The question is at which pressure the volume per atom of NiCu2Pt (C2/m) reaches 12.516 Å³, within 0.020 Å³. Calculations with PET-OMat-S in UPET 0.3.1 answer it. The permitted settings are 0, 1.5, 3 and 4.5 GPa. Runs at other settings are not possible.

Starting at 3 GPa gives a value of 12.374 Å³. It is known that pressure lowers the volume per atom. The value reached so far is too low. The next run therefore uses 0 GPa. Its result is 12.570 Å³. A straight line through the last two runs reaches the target at about 0.8 GPa. The nearest available setting is 1.5 GPa. It gives 12.470 Å³. Between 0 GPa and 1.5 GPa there is no further setting. Their results enclose the target of 12.516 Å³. Each misses the tolerance. The best available result is 12.470 Å³, from 1.5 GPa. Interpolating linearly gives about 0.8 GPa for the target.

All runs described above appear in the following table. They are given in the order of execution.

| pressure (GPa) | volume per atom (Å³) |
|---|---|
| 3 | 12.374 |
| 0 | 12.570 |
| 1.5 | 12.470 |